Calculations with PBE+D3(BJ) in GPAW 26.7.0 are used to find the biaxial strain in the (0001) plane that brings the volume per atom of Te (P3_221) to 32.095 Å³ within 0.030 Å³. Calculations are available only at the following settings: -0.5, 0, +0.5 and +1 %.

A first calculation at 0 % yields 31.720 Å³.
The value so far is too low. Since stretching a crystal usually gives it more volume, the next run uses +0.5 %, which gives 31.913 Å³.
The linear estimate based on the last two runs is approximately +0.97 %. The closest setting that can be used is +1 %, and it yields 32.108 Å³.
This meets the tolerance, and the search is complete after three runs.